In this part I wanted to find out which of 10 crystals of three elements has a band gap of 4.625 eV, within 0.200 eV. I calculated the band gap for one candidate at a time with HSE06+D3(BJ)-ATM in the unnamed code. The crystal structures used here had already been relaxed with PBEsol.

The candidates and their known mean atomic mass are given in the following table.

| candidate | mean atomic mass (u) |
|---|---|
| Hf2SnO6 (C2) | 63.5 |
| Mg4As2S (P-6m2) | 39.9 |
| TaInN2 (P3m1) | 80.9 |
| Mg4As2Te (P-6m2) | 53.5 |
| Ti2SnO6 (C2) | 34.5 |
| TaAlN2 (P3m1) | 59.0 |
| Ga3InAs4 (P-43m) | 78.0 |
| SnC2O6 (C2) | 26.5 |
| Zr2SnO6 (C2) | 44.1 |
| LuScO3 (R-3c) | 53.6 |

I chose the next candidate based on earlier results for crystals of three elements, where a higher mean atomic mass usually comes with a smaller band gap.

The search started with TaAlN2, whose band gap turned out to be 0.000 eV. Since the result was below the target, I moved to a lower mean atomic mass and tried SnC2O6 (26.5 u), which gave 4.639 eV. I took this crystal as the answer, having made two runs.